Adjusting biaxial strain in the (0001) plane to reach a target density for Cd2TeSe (P3m1)

At which biaxial strain in the (0001) plane does the density of Cd2TeSe (P3m1) reach 5.288 g/cm³, within 0.007 g/cm³? I answer this with PBE calculations in VASP. Only the following settings can be used for a run: 0, +0.75, +1.5 and +2.25 %.

I start at 0 %, which gives 5.429 g/cm³. At this point the result was too high. It is known that stretching a crystal usually lowers its density, so the next run used +1.5 % and gave 5.331 g/cm³. The straight line through the last two results crosses the target at about +2.16 %. At the nearest setting, +2.25 %, I get 5.284 g/cm³. The search is complete after three runs, as the result falls within the tolerance.